Search among crystals that contain indium for a specified minimum optical phonon frequency

This entry records the search for a crystal, among 14 crystals that contain indium, with a minimum optical phonon frequency of 50.6 cm⁻¹, within 6.0 cm⁻¹. The minimum optical phonon frequency is calculated with LDA in VASP, one candidate at a time. For each candidate, the volume per atom is available from earlier work and appears in the table below.

```
candidate          volume per atom (Å³)
InAlN2 (P3m1)                      12.6
AlIn4As2P3 (R3m)                   24.8
InAlN2 (R-3m)                      10.2
Sc3InN4 (Pm-3m)                    11.3
Al2InBAs4 (Pm)                     21.0
In4BiSb3 (P-43m)                   34.5
GaInSbAs (P3m1)                    27.6
YInAg2S4 (I-4)                     24.0
Al3InN4 (Pm-3m)                     9.4
ScInS3 (P6_3/mmc)                  22.1
MgZrInIr (F-43m)                   17.2
NaIn2 (P6_3/mmc)                   24.6
In6Sb2As3P (Pmm2)                  29.0
LiInTeO (Pmm2)                     20.1
```

For crystals that contain indium, previous results show a tendency for the minimum optical phonon frequency to be lower where the volume per atom is larger. This is used to guide the search.

YInAg2S4 is taken as the starting candidate, and its minimum optical phonon frequency is found to be 27.7 cm⁻¹. Too low. The search turns to Al2InBAs4, whose volume per atom of 21.0 Å³ is smaller, and finds 57.9 cm⁻¹. The straight line defined by the last two results meets the target at a volume per atom of approximately 21.7 Å³. The next calculation is therefore for ScInS3, whose volume per atom of 22.1 Å³ is the closest available, and it gives 41.0 cm⁻¹. After three runs, the search is closed without a result. The rule used to select candidates, taken together with the values already computed, places the required volume per atom between 21.0 Å³ and 22.1 Å³. No untried candidate lies in this range. Of the crystals examined, Al2InBAs4 came nearest, with 57.9 cm⁻¹.